# Search among point defects in crystals that contain niobium for a specified defect formation energy

A crystal with a defect formation energy of 1.36 eV, within a tolerance of 0.20 eV, is sought among 11 point defects in crystals that contain niobium. Calculations are performed one crystal at a time, with SevenNet-0 in SevenNet. The table below lists the outward shift of the neighbours of the candidates, as determined in earlier calculations.

| candidate | crystal structure | defect | mean outward shift of neighbours (Å) |
|---|---|---|---|
| HfNbC2 | P4/mmm | Nb vacancy, cell of 31 atoms | 0.08 |
| Nb4GaS8 | F-43m | Nb vacancy, cell of 25 atoms | -0.01 |
| TaNb3C4 | Pm-3m | Nb vacancy, cell of 31 atoms | 0.02 |
| NbW3Mo3 | R3m | Nb vacancy, cell of 27 atoms | -0.10 |
| TaNbRu6 | P4/mmm | Ru-on-Ta antisite, cell of 32 atoms | -0.04 |
| Li2TaNbO6 | R3 | Li vacancy (site 2 of 2), cell of 39 atoms | 0.10 |
| TaNbC | P2/m | Nb vacancy, cell of 23 atoms | 0.05 |
| Zr2Nb3CN4 | Cm | Nb-on-Zr antisite (next to 6 N), cell of 30 atoms | 0.02 |
| TaNbP4 | Cm | P-on-Ta antisite, cell of 36 atoms | 0.07 |
| TaNb2C3 | P-3m1 | Nb-on-Ta antisite, cell of 24 atoms | 0.02 |
| ZrHf2NbO8 | Amm2 | Zr-on-Hf antisite, cell of 24 atoms | 0.02 |

The choice of candidates is guided by earlier results for point defects in crystals that contain niobium, in which a larger outward shift of the neighbours mostly goes with a higher defect formation energy. The search begins with the P-on-Ta antisite in TaNbP4, giving 2.67 eV. Since the value was above the target, the Nb vacancy in TaNb3C4 was tried next, with a smaller outward shift of the neighbours of 0.02 Å. The result was 3.53 eV. The result for the Nb vacancy in TaNb3C4 moved away from the target, contrary to the rule of thumb, so the outward shift of the neighbours is evidently not the only factor. The search continues. To bring the value down, the search moved to a smaller outward shift of the neighbours: the Ru-on-Ta antisite in TaNbRu6, with -0.04 Å, gave 1.40 eV. The target of 1.36 eV is thereby met within the tolerance, and this crystal is identified as the one sought.